For NaMgAs (P4/nmm), which share of Mg replaced by Zn gives a longitudinal speed of sound of 4.13 km/s, within 0.04 km/s? Each run is a PBEsol calculation in VASP 6.6.1. Only the following settings are available: 0, 25, 50, 75 and 100 %.

The search begins at 100 %, with a result of 4.03 km/s. The first run used a setting at one end of the range. Its result was too low. Only settings on one side remain. The next run uses 75 % and gives 4.21 km/s. The search ends without a match. The target 4.13 km/s falls between the results for 75 % and 100 %, two neighbouring settings. Neither lies within the tolerance. 75 % comes closest, at 4.21 km/s. Linear interpolation puts the target near 86 %.